### Locating the biaxial strain in the (001) plane at which LaNbAlPbO6 (F-43m) reached the desired volume per atom

The search concerned LaNbAlPbO6 (F-43m): at which biaxial strain in the (001) plane would its volume per atom be 11.74 Å³, within 0.03 Å³? It was carried out with r2SCAN in the unnamed plane-wave code. Only the settings -4.5, -3, -1.5 and 0 % were open to calculation.

A first run was made at 0 %. It gave 12.09 Å³.

Because stretching a crystal usually gives it more volume, and the value up to this point was too high, -3 % was taken as the next setting. It yielded 11.74 Å³.

With this value inside the tolerance, the search was complete after two runs.